Finding the biaxial strain in the (001) plane that gives Mn2AlAu (Pmmm) a chosen maximum atomic spin moment

For Mn2AlAu (Pmmm), the maximum atomic spin moment should reach 2.68 μB, within 0.01 μB. The task is to find the biaxial strain in the (001) plane at which this happens. Each run is an LDA calculation in FLEUR. The structures used here come from an earlier relaxation with PBEsol. Runs are possible only at the following settings: -1.5, -0.75, 0, +0.75 and +1.5 %.

I started at −0.75 %. This gives 2.65 μB.

This is too low. One result is not enough to tell which way to change the setting. I therefore tried 0 %, which gives 2.68 μB. With 2.68 μB, the run at 0 % is close enough to 2.68 μB. This took two runs.